At what biaxial strain in the (0001) plane does the mean nearest-neighbour distance of PtRu3 (P-6m2) reach 2.640 Å, within 0.001 Å? Calculations with PET-MAD-S 1.6 in UPET were used to find out. Calculations are available only at the following settings: -1.5, -1, -0.5 and 0 %.

The first run, at 0 %, gives 2.656 Å. The value so far is too high. Since stretching a crystal usually moves its atoms apart, the next setting to try is -0.5 %, which gives 2.651 Å. A straight line through the last two runs reaches the target at about -1.60 %. The nearest available setting is -1.5 %, which gives 2.640 Å. This is within the tolerance of the target, so the search stops here after three runs.